Calculations with PET-OMAD-S in UPET were used to find the strain along [001] under uniaxial stress that brings the transverse strain of Ir2B3 (C2/m) to 0.272 % within 0.050 %. Within this data set, the setting takes the values -1.5, -0.75, +0.75 and +1.5 % only.

The first run, at +1.5 %, gives -0.513 %. The value obtained so far is too low, and a crystal that is stretched in one direction usually shrinks across it. The search therefore moved to -0.75 %, where the result is 0.254 %. The deviation from the target of 0.272 % is within the tolerance, and the search ends after two runs.